On the share of Se replaced by S required for a given lattice parameter b of W3TeSe5 (single layer)

The question considered here is which share of Se replaced by S gives W3TeSe5 (single layer) a lattice parameter b of 17.1515 Å, to within 0.0200 Å. It is answered with GFN1-xTB calculations carried out in tblite. The set of settings at which calculations were possible is limited to 0, 40, 60, 80 and 100 %.

At 60 %, the initial run yields 16.8885 Å. The value lies below the target. To establish the direction in which to proceed, a second run is made at 0 %, with the result 17.1585 Å.

This value meets the target of 17.1515 Å within the tolerance, so no further runs are required. An interpolation between the runs places the exact value of 17.1515 Å at approximately 1.6 %.